At which strain along [001] under uniaxial stress the minimum direct gap of Al5GaN6 (Cm) comes to 5.49 eV, within 0.01 eV, is settled here by calculations with PBE0@PBE in GPAW. Prior to the calculations reported here, each structure was relaxed with PBE. Only the settings -1, 0, +1 and +2 % were available for the runs.

The first run, at +2 %, gives 5.42 eV.
Because the opening run already used the outermost setting and came out too low, the search could move in one direction only. The next run used +1 %, with the result 5.49 eV.
Here the tolerance is met, and the search stops after two runs in total.